**Selecting a crystal by its formation energy from among crystals that contain hafnium**

Which of the 12 crystals that contain hafnium reaches a formation energy of -0.6468 eV/atom, within 0.0400 eV/atom? The candidates are calculated in turn with PBE+D3(BJ), using GPAW.

The mean nearest-neighbour distance of each candidate is known from earlier calculations and is listed in the following table.

\begin{tabular}{lr}
\hline
candidate & mean nearest-neighbour distance (Å) \\
\hline
ZrHf4S10 (C2/m) & 2.54 \\
HfSnTe2S2 (Pm) & 2.66 \\
HfTiSe2S2 (Cm) & 2.49 \\
HfSeS (P-6m2) & 2.62 \\
HfTeSe (P-6m2) & 2.79 \\
ZrHfSn3Se5S5 (P3m1) & 2.63 \\
HfVSe3S (Pm) & 2.48 \\
ZrHf2SeS5 (P3m1) & 2.56 \\
HfSnP2I2 (Pm) & 2.69 \\
Hf3Nb2Te10 (P-3m1) & 2.83 \\
Hf2VSe2S4 (Cm) & 2.48 \\
Zr2Hf2SnS10 (P-3m1) & 2.55 \\
\hline
\end{tabular}

Earlier results for crystals that contain hafnium show that those with a larger mean nearest-neighbour distance mostly have a higher formation energy. This guides the choice of the next candidate.

We begin with Zr2Hf2SnS10, which gives -1.4678 eV/atom. This is too low, so a crystal with a larger mean nearest-neighbour distance is chosen next: HfTeSe, with a mean nearest-neighbour distance of 2.79 Å. It gives -0.9029 eV/atom. The result falls short of the target. The next candidate therefore has a larger mean nearest-neighbour distance: Hf3Nb2Te10 (2.83 Å), which gives -0.6419 eV/atom. This agrees with the target of -0.6468 eV/atom within the tolerance, which identifies the crystal sought after three runs.